# Target surface energy among films with (10-10) faces

We want to find, among 12 films with (10-10) faces, one with a surface energy of 0.380 J/m², give or take 0.040 J/m². Candidates are calculated one after another with CHGNet 0.3.0 in the chgnet package.

The table below lists the mean nearest-neighbour distance for each candidate, taken from earlier calculations.

| candidate | crystal structure | film | mean nearest-neighbour distance (Å) |
|---|---|---|---|
| MnPdTe2(10-10) | P-3m1 | 14.3 Å | 2.788 |
| CrSe(10-10) | NiAs type | 13.1 Å | 2.628 |
| MgZnSe2(10-10) | P6_3mc | 7.2 Å | 2.440 |
| CuBi(10-10) | NiAs type | 7.5 Å | 2.668 |
| Ag(10-10) | P6_3/mmc | 10.2 Å | 2.894 |
| NiTe(10-10) | NiAs type | 6.9 Å | 2.586 |
| Ta2N(10-10) | P-31m | 18.2 Å | 2.135 |
| ZrHfN2(10-10) | R-3m | 5.5 Å | 2.116 |
| ZrN(10-10) | NiAs type | 11.0 Å | 2.264 |
| GaN(10-10) | wurtzite | 11.2 Å | 1.918 |
| CrAg2O2(10-10) | P-3m1 | 5.0 Å | 2.062 |
| Y(10-10) | hcp | 12.5 Å | 3.475 |

The choice is guided by earlier results for films with (10-10) faces, in which candidates with a larger mean nearest-neighbour distance mostly have a lower surface energy. We start with CrAg2O2(10-10), which gives 0.722 J/m². The result is too high. Choosing a larger mean nearest-neighbour distance, we take ZrN(10-10), whose mean nearest-neighbour distance is 2.264 Å, and get 0.953 J/m². For ZrN(10-10), the result moves away from the target, which the rule of thumb did not lead us to expect. Other factors besides the mean nearest-neighbour distance must play a part, so the search goes on. Since the value is too high, a crystal with a larger mean nearest-neighbour distance comes next. That is MnPdTe2(10-10), at 2.788 Å, and it yields 0.129 J/m². The linear estimate from the last two results is a mean nearest-neighbour distance of about 2.628 Å. The closest remaining candidate is CrSe(10-10), at 2.628 Å, which gives 0.274 J/m². From a straight line through the last two results, the mean nearest-neighbour distance we want is about 2.511 Å. The nearest remaining candidate is MgZnSe2(10-10) (2.440 Å), giving 0.343 J/m². This is the crystal in question, found after five runs.